We want a band gap of 1.77 eV for GaP (zinc blende), within 0.04 eV. The setting to change is the thickness of a film with (110) faces. All runs are PBEsol calculations in Quantum ESPRESSO. We can only run the calculation at 3.9, 7.7, 11.6 and 15.4 Å. No other settings are available.

We begin with 7.7 Å and obtain 1.12 eV. Too low. With only one point, the direction is unclear. A run at 3.9 Å gives 1.76 eV. The result lies within the tolerance of the target value. We stop.